### Volume per atom of Ga3InO6 (R3) as a function of strain along [0001] under uniaxial stress

This section determines, by PET-OMAD-S calculations in UPET 0.3.1, the strain along [0001] under uniaxial stress for which the volume per atom of Ga3InO6 (R3) is 10.42 Å³, within 0.01 Å³. The setting can take only the values -1.2, 0, +1.2 and +2.4 %, and no others are available for calculation.

The initial run is made at -1.2 % and gives 10.36 Å³.

At this stage the result was too low. It is known that stretching a crystal usually gives it more volume. Accordingly, the search moved to 0 %, where the calculated value was 10.42 Å³.

This satisfies the tolerance. In total the search comprised two runs.